The question is which of 11 crystals of three elements has a shear modulus of 26 GPa, within 4 GPa. The shear modulus is calculated with LDA in the unnamed code, one candidate at a time. For each candidate, the mean nearest-neighbour distance had already been calculated. These values are as follows.

```
candidate,mean nearest-neighbour distance (Å)
LiNiCu2 (P4/mmm),2.45
CaSeS (Cc),2.48
AlGa2N3 (P3m1),1.90
MgGeO3 (R-3),1.88
TaNbN2 (Imm2),2.20
Hf4CN2 (I4/mmm),2.21
Al3BAs4 (P-43m),2.24
Si2Sn3C (I-4m2),2.41
TiInN2 (P4/mmm),2.18
Ti2AlMo (Heusler),2.70
Sn2SeS3 (R-3m),2.58
```

In earlier results for crystals of three elements, the shear modulus mostly falls as the mean nearest-neighbour distance rises, and this relation guided which candidate came next.

For AlGa2N3, the first crystal calculated, the shear modulus is 117 GPa. This is too high, so a crystal with a larger mean nearest-neighbour distance is taken next: Al3BAs4, with a mean nearest-neighbour distance of 2.24 Å. It gives 51 GPa. According to a linear estimate, the target corresponds to a mean nearest-neighbour distance of about 2.37 Å. The candidate closest to this among those left is Si2Sn3C (2.41 Å), with a result of 42 GPa. As the value is above the target, LiNiCu2 is chosen next for its larger mean nearest-neighbour distance of 2.45 Å, and it gives 53 GPa. For LiNiCu2, the value went in the opposite direction to that expected, so the mean nearest-neighbour distance alone does not determine the outcome. As the value is above the target, Sn2SeS3 is chosen next for its larger mean nearest-neighbour distance of 2.58 Å, and it gives 27 GPa. This crystal is therefore the one that was sought, and the search ended there.